# Search over biaxial strain in the (0001) plane for a target minimum direct gap in LaAlO3 (R-3c)

At which biaxial strain in the (0001) plane does LaAlO3 (R-3c) reach a minimum direct gap of 4.001 eV, to within 0.040 eV? This is settled by PBEsol calculations run in Quantum ESPRESSO 7.5. Of all possible settings, only -4.5, -3, -1.5 and 0 % can be used in a run.

Run 1, at −4.5 %, comes out at 3.271 eV. Since the opening run already used the extreme setting and fell short, the search can only move one way from here. Running −1.5 % next: 3.851 eV.

Not far enough yet. Continuing to 0 % yields 3.993 eV. Close enough to 4.001 eV. Done after three runs.

Every run mentioned above appears in the table below, in run order.

| strain (%) | minimum direct gap (eV) |
|---|---|
| −4.5 | 3.271 |
| −1.5 | 3.851 |
| 0 | 3.993 |